**Finding the biaxial strain in the (001) plane at which Cu5Ag3 (P2/m) reaches a target density**

Here the biaxial strain in the (001) plane is varied until the density of Cu5Ag3 (P2/m) comes to 9.59 g/cm³, allowing 0.02 g/cm³ either way. Each run is an r2SCAN calculation in VASP 6.6.1. Runs can be set up at -1.5, 0, +1.5 and +3 %, but not at any setting other than these.

A first run at 0 % comes out at 9.64 g/cm³.
So far the result is too high, and because stretching a crystal usually lowers its density, the search moves to +1.5 %. That run gives 9.56 g/cm³.
Between the neighbouring settings 0 % and +1.5 % the result passes through 9.59 g/cm³, but neither run lands within tolerance, so no setting qualifies. The nearest is +1.5 %, giving 9.56 g/cm³. A linear estimate between the two places the target near +0.9 %.